### Finding the pressure at which K3NaCrCl6 (R-3m) reaches a target lattice parameter a

At which pressure does the lattice parameter a of K3NaCrCl6 (R-3m) reach 11.892 Å, within 0.050 Å? This question is answered by calculations with PBEsol in VASP 6.6.1. Each run must use one of the following settings: 0, 2, 4 and 8 GPa.

The first run, at 0 GPa, gives 12.551 Å. Because the current value is too high and pressure usually shortens the lattice parameters, the setting is moved accordingly. The run at 2 GPa gives 12.154 Å.

A linear estimate from the last two runs places the target near 3.3 GPa. We therefore run at 4 GPa, the closest setting available, and obtain 11.904 Å. At 4 GPa the value of 11.904 Å is close enough to the target, and the search is complete.

All of the runs discussed so far are collected in the following table, in the order of execution.

```
pressure (GPa)   a (Å)
0               12.551
2               12.154
4               11.904
```